### Finding the strain along [110] under uniaxial stress that gives K2TaSbO6 (P4/mmm) a chosen minimum direct gap

The aim is to find the strain along [110] under uniaxial stress at which K2TaSbO6 (P4/mmm) has a minimum direct gap of 3.15 eV, within 0.02 eV. The runs use HSE06@PBE in GPAW. The calculations used structures relaxed beforehand with r2SCAN. The possible settings are 0, +1, +2 and +3 %. Values between them were not calculated.

The first run is made at +3 %. The result is 2.79 eV. A result that is too low at an extreme setting leaves settings on one side only. The search therefore continued with +1 %. This run gave 3.03 eV. A straight line through the last two runs reaches the target at about 0.0 %. The nearest available setting is 0 %. It gives 3.14 eV. The value is within the tolerance of the target, so the search stopped.